The question here is which of 13 crystals that contain molybdenum has a mean nearest-neighbour distance of 2.504 Å, within 0.030 Å. The mean nearest-neighbour distance is calculated with PET-OMat-S in UPET 0.3.1, for one candidate at a time. The mean atomic mass is already known for every candidate and is listed in the table below.

```json
[
  {"candidate": "TiMoN", "structure": "C2", "mean atomic mass (u)": 52.61},
  {"candidate": "WMoO6", "structure": "P4/nmm", "mean atomic mass (u)": 46.97},
  {"candidate": "ZrTi2MoSi4", "structure": "Pmm2", "mean atomic mass (u)": 49.41},
  {"candidate": "TaWMo", "structure": "I4mm", "mean atomic mass (u)": 153.58},
  {"candidate": "Hf3Ga3Mo2", "structure": "P6_3/mcm", "mean atomic mass (u)": 117.07},
  {"candidate": "ZrTiMoC", "structure": "P-6m2", "mean atomic mass (u)": 61.76},
  {"candidate": "TlMo6S8", "structure": "R-3", "mean atomic mass (u)": 69.10},
  {"candidate": "Mo6SiGe", "structure": "Pm-3", "mean atomic mass (u)": 84.55},
  {"candidate": "Ta2Mo4CN5", "structure": "P3m1", "mean atomic mass (u)": 68.98},
  {"candidate": "AlFeMo", "structure": "I4mm", "mean atomic mass (u)": 59.59},
  {"candidate": "Mo5Ge3", "structure": "I4/mcm", "mean atomic mass (u)": 87.20},
  {"candidate": "TiAl2Mo", "structure": "P4/mmm", "mean atomic mass (u)": 49.45},
  {"candidate": "Ti2VMoN2", "structure": "Imm2", "mean atomic mass (u)": 45.11}
]
```

In earlier results for crystals that contain molybdenum, the mean atomic mass and the mean nearest-neighbour distance have mostly risen together, so that a higher mean atomic mass points to a larger mean nearest-neighbour distance. This serves as a guide for the search.

Taking ZrTiMoC as the first candidate, we obtain a mean nearest-neighbour distance of 2.370 Å. This is too low, so a crystal with a higher mean atomic mass comes next: TlMo6S8, whose mean atomic mass is 69.10 u. It gives 2.441 Å. Being too low, this points towards a higher mean atomic mass. The candidate Mo6SiGe, with a mean atomic mass of 84.55 u, gives 2.524 Å. This is the crystal that was sought, and the search ends here.